At which pressure does the density of Li2Mn3GaO8 (R-3m) reach 4.66 g/cm³, within 0.02 g/cm³? Calculations with PBEsol in VASP 6.6.1 are used to find out. Results can be obtained at 0, 4, 8, 12 and 16 GPa, but not at intermediate settings.

At 12 GPa, the starting point, the result is 5.00 g/cm³. The value so far is too high. Since pressure raises the density, the next setting is 8 GPa. It gives 4.90 g/cm³. A linear estimate from the last two results puts the target near -1.6 GPa. The closest setting available, 0 GPa, gives 4.66 g/cm³. With the target at 4.66 g/cm³, the result falls within the tolerance. The search therefore stops.